Goal: find which of 12 crystals that contain scandium has a band gap of 0.745 eV, within 0.100 eV. Candidates are calculated one at a time with PBE in Quantum ESPRESSO. For each candidate, the volume per atom from earlier calculations is listed below.

| candidate | structure | volume per atom (Å³) |
|---|---|---|
| Sc2Pb2P2C | P-6m2 | 22.57 |
| ScP | rock salt | 18.71 |
| YScIn2N4 | P3m1 | 16.13 |
| Sc2InN3 | I4/mmm | 12.01 |
| YSc2GaN4 | I-4m2 | 12.10 |
| ScAl2BiO6 | P-3m1 | 11.81 |
| YSc2AlN4 | C2/m | 11.70 |
| Sc2Ti2O7 | Fd-3m | 10.92 |
| ScTaSn2O6 | Pmm2 | 14.39 |
| Sc2ZrGeO7 | Cmc2_1 | 12.19 |
| Sc2ZrHfO7 | Cmc2_1 | 13.30 |
| Sc2AlGaO6 | P-6m2 | 10.99 |

The choice is guided by earlier results for crystals that contain scandium: there, a larger volume per atom mostly means a smaller band gap. Starting with ScAl2BiO6, we obtain a band gap of 1.986 eV. Since the value is too high, we pick YScIn2N4, whose volume per atom is larger at 16.13 Å³. The result is 0.842 eV. This crystal is therefore the one looked for. Search complete after two runs.